My question here is which of 13 crystals of space group P4/mmm that contain carbon reaches an elastic constant C44 of 167.26 GPa, with a tolerance of 4.00 GPa. I answered it by calculating candidates one after another with PBEsol in the unnamed code. For each candidate I already have the formation energy from previous calculations, which the following table lists.

```
candidate  formation energy (eV/atom)
TiNbC2                        -0.8093
Mn6AlAuC2                     -0.1252
TiCdCo6C2                     -0.1647
HfNbSiC                       -0.1367
MgCoNi2C                      -0.1587
TiZnCo6C2                     -0.2068
ZrVC2                         -0.5088
HfNbC2                        -0.8222
TiTaCN                        -1.1907
Hf3TaC4                       -0.9436
TiTa2VC4                      -0.7092
Ti2TaNbC4                     -0.8391
ZrTiC2                        -0.8328
```

For crystals of space group P4/mmm that contain carbon, previous results indicate that the elastic constant C44 is mostly lower when the formation energy is higher. This tells me which candidate to take next.

A first calculation, for TiTaCN, gives 172.16 GPa. Too high. The next choice is therefore Hf3TaC4, with a higher formation energy of -0.9436 eV/atom. Its result is 191.12 GPa. Contrary to expectation, Hf3TaC4 moves the result away from the target. The formation energy is thus only a partial guide, but I keep to the search. Since the value exceeds the target, the next candidate should have a higher formation energy. I chose TiNbC2 (-0.8093 eV/atom) and obtained 190.75 GPa. As the value is too high, I went on to ZrVC2, whose formation energy of -0.5088 eV/atom is higher. The calculation gives 164.54 GPa. The search is over: this is the crystal that meets the target of 167.26 GPa.